Goal: a basal-plane Drude plasma energy of 5.44 eV, with a tolerance of 0.10 eV. Candidates: 9 crystals that contain hafnium. Method: PBE in VASP, one crystal per run. Candidates and their volume per atom, from earlier calculations:

\begin{tabular}{lr}
\hline
candidate & volume per atom (Å³) \\
\hline
HfNbC2 (P-3m1) & 12.62 \\
HfMoC (P3m1) & 14.19 \\
Hf2CrN3 (P-3m1) & 10.68 \\
Zr2HfN3 (I4/mmm) & 11.99 \\
ZrHfGe2 (P4/mmm) & 20.30 \\
HfTiSi2 (R-3m) & 17.78 \\
Hf2Pd (I4/mmm) & 19.51 \\
HfNbC2 (P4/mmm) & 11.85 \\
Hf2TaC3 (I4/mmm) & 12.04 \\
\hline
\end{tabular}

For crystals that contain hafnium, a larger volume per atom has mostly come with a lower basal-plane Drude plasma energy in earlier results, and the choice uses this.

The first candidate is Zr2HfN3. Its basal-plane Drude plasma energy comes out as 8.13 eV.

Above target, so Hf2Pd is chosen for its larger volume per atom of 19.51 Å³. It yields 4.62 eV.

Joining the last two results by a straight line points to a volume per atom of roughly 17.75 Å³. HfTiSi2 lies nearest with 17.78 Å³ and yields 2.25 eV.

Volume per atom pointed one way, but the result for HfTiSi2 went the other. The rule of thumb has limits. To bring the value up, the next candidate has a smaller volume per atom: Hf2TaC3 (12.04 Å³). It returns 5.42 eV.

Done in four runs: this crystal is the one that was looked for.